Finding a crystal of chosen elastic constant C33 among crystals of space group P-3m1

The aim is to find, among 11 crystals of space group P-3m1, one with an elastic constant C33 of 71.2 GPa, to within 10.0 GPa. The elastic constant C33 is calculated with PET-OMat-S in UPET 0.3.1, one candidate at a time.

The table sets out the volume per atom of every candidate, as known from earlier calculations.

```
candidate    volume per atom (Å³)
Ni2Bi3                      23.11
LuScMn2O6                   11.92
NbAl2Ru3                    14.44
Mn3In2Co6Sb                 13.36
Ti3NiRh2                    14.57
NiPd5                       14.65
AgPtSn2                     22.66
Sr4HgSnS6                   26.45
PtRu4                       14.15
Zr2NbCN2                    12.03
CrCuS2                      15.22
```

Among crystals of space group P-3m1, a larger volume per atom has mostly gone with a lower elastic constant C33 in earlier results. The choice follows this.

Starting with Mn3In2Co6Sb, the calculated elastic constant C33 is 292.7 GPa. Too high, so the search moves to a larger volume per atom and takes AgPtSn2, with 22.66 Å³. The result is 119.9 GPa. A straight line through the last two results puts the target at a volume per atom of about 25.28 Å³. Of those left, Sr4HgSnS6 comes nearest (26.45 Å³) and gives 78.6 GPa. That matches the target of 71.2 GPa within the tolerance, so this is the crystal looked for, found after three runs.